This search targets a band gap of 1.75 eV, within 0.04 eV, for BaSn2PbO6 (Pmm2), varying the biaxial strain in the (010) plane. All runs use PBEsol in VASP. Calculations are available only at the following settings: -4.5, -3, -1.5 and 0 %.

Starting at -1.5 %, the calculation returns 1.27 eV. The result falls short of the target. To establish the direction, a second run is made at -4.5 %. It gives 1.76 eV. This lies within the tolerance of the target value, and the search ends here.